We sought the biaxial strain in the (110) plane at which the volume per atom of KMgF3 (cubic perovskite) reaches 12.855 Å³ within 0.020 Å³, using SevenNet-l3i5+D3(BJ) calculations in SevenNet. Calculations are available only at the following settings: -1, -0.5, 0, +0.5 and +1 %.

The first run, at +1 %, gives 13.122 Å³. It is known that stretching a crystal usually gives it more volume. As the value so far was too high, the search moved to 0 %, where the result was 12.941 Å³. The straight line through the last two points meets the target at roughly −0.48 %. We therefore ran −0.5 %, the nearest available setting, and obtained 12.851 Å³. This lies within the tolerance of the target value, and the search therefore stops here.